Matching a required effective hole mass within a set of crystals of three elements

The task is to find which of 16 crystals of three elements has an effective hole mass of 1.1 mₑ, within 0.1 mₑ. The effective hole mass is calculated with HSE06+D3 in VASP, one candidate at a time.

Previous calculations provide the band gap for all candidates. They are shown in the table that follows.

```
candidate  structure  band gap (eV)
GeH3F         P2_1/c           7.08
Ga2SnI6           R3           2.67
H6C8O           P2_1           3.67
MgH6C2        P2_1/c           4.88
InBiSe3          R3m           1.32
AlSbCl6         C2/m           4.56
CSO              R3m           6.19
H27SeC17         P-1           3.46
Ba3PbO4         Amm2           2.71
In2TeSe        P-3m1           0.97
AgCN            P6mm           3.36
InBiS3           R3m           1.86
H4SeC7          Pbca           3.43
MoH3F3           R3m           4.15
InSbS           C2/m           1.53
InSbSe            Pm           1.41
```

Earlier results for crystals of three elements show that those with a larger band gap mostly have a larger effective hole mass. This guides the choice of the next candidate.

First we calculate InSbS, which gives 0.7 mₑ.

Since the value is too low, the next candidate is InBiS3, with a larger band gap of 1.86 eV. Its result is 0.8 mₑ.

Too low. Following the rule of thumb, we choose Ga2SnI6, whose band gap of 2.67 eV is larger, and find 1.1 mₑ.

Its result lies within the tolerance of the target, so this is the crystal sought, found after three runs.